The question is which share of Cd replaced by Hg brings the mean nearest-neighbour distance of CdTe (zinc blende) to 2.8487 Å, within 0.0004 Å. It is answered with r2SCAN in VASP. The data set covers 0, 25, 50, 75 and 100 % and no other settings.

First run: at 50 %, 2.8414 Å. This is below the target, and the direction is not yet known. The next run is at 75 % and gives 2.8442 Å. This is closer, but not close enough. We go further, to 100 %. The result is 2.8486 Å. This is within the tolerance. The search ends here.